Calculations with LDA in CP2K 2026.2 were used to establish at which biaxial strain in the (010) plane the strain normal to the plane of PbZrO3 (Amm2) comes to 0.375 %, with a tolerance of 0.080 %. No settings other than -1, -0.5, +0.5 and +1 % are accessible in the calculations.

The search was started at +0.5 %, where a value of -0.402 % was obtained.

It is known that a crystal that is stretched in a plane usually gets thinner across it. Because the current value is too low, -0.5 % was chosen next, and it yielded 0.406 %. This lies within the tolerance, and the search was completed.